### Finding the shear strain between [100] and [010] for a set mean nearest-neighbour distance in In6Ni5Ag (Pmmm)

At which shear strain between [100] and [010] does the mean nearest-neighbour distance of In6Ni5Ag (Pmmm) come to 2.634 Å, within 0.001 Å? Calculations with PBE in VASP answer this. Only the settings 0, +1.5, +3 and +4.5 % are available for this search.

The first run, at 0 %, gives 2.651 Å. The first result, from a setting at the end of the range, lies above the target. The remaining settings all lie on one side, and the search picks +3 % from them. This run returns 2.640 Å.

By a linear estimate from the last two runs, the target lies at about +4.6 %. At the nearest setting, +4.5 %, the result is 2.634 Å. The value falls within the tolerance of the target, which ends the search.